### Screening crystals of three elements by elastic constant C11

An elastic constant C11 of 413.07 GPa, to within 20.00 GPa, is wanted from among 12 crystals of three elements. The elastic constant C11 is worked out in UPET 0.3.1 with PET-OMAD-S, one crystal at a time. From earlier calculations, the candidates have the following values of volume per atom.

```
candidate,volume per atom (Å³)
Mg2HgO3 (I4/mmm),11.44
HfTa4C5 (R-3m),11.16
AlGaS3 (R3c),17.52
HfSi4C5 (P3m1),11.40
MgCd2Se3 (P3m1),27.48
ZrTi6N7 (R-3m),9.63
Li2InCd (F-43m),18.40
Zr2Al3Ga3 (P-4m2),16.68
SrWSe4 (I4_1/a),28.56
Sr2HgH6 (I4/mmm),12.36
Ga4PN3 (P-43m),13.34
Ta3Al4C6 (R-3m),11.12
```

Earlier results for crystals of three elements show that those with a larger volume per atom mostly have a lower elastic constant C11. This guides the choice here, though the rule is drawn from crystals of three elements only.

The search starts with ZrTi6N7, whose elastic constant C11 comes out at 467.21 GPa.

Too high. The next candidate should have a larger volume per atom, so Mg2HgO3 (11.44 Å³) is tried. It gives 251.20 GPa.

A straight line through the last two results puts the target at a volume per atom of about 10.08 Å³. Of those left, Ta3Al4C6 comes nearest (11.12 Å³) and gives 408.62 GPa.

Having found the crystal that meets the target, the search stops after three runs.